## On the share of In replaced by Zn at which In5As4P (Cm) attains a set distance to the site's neighbours

For In5As4P (Cm), the share of In replaced by Zn is varied until the distance to the site's neighbours equals 2.5245 Å within 0.0020 Å. All runs use GFN1-xTB in tblite. The available settings are limited to 0, 6.67, 10 and 20 %.

The search begins at 6.67 %, which gives 2.5319 Å. The value is too high, and the direction to go is not yet clear. A second run at 20 % gives 2.5184 Å.

A straight line through the last two runs reaches the target at about 14.0 %. The nearest available setting, 10 %, gives 2.5234 Å. The target of 2.5245 Å is met within the tolerance. The search is complete after three runs.

All runs described above are listed below in the order in which they were made.

| share replaced (%) | mean distance to neighbours (Å) |
|---|---|
| 6.67 | 2.5319 |
| 20 | 2.5184 |
| 10 | 2.5234 |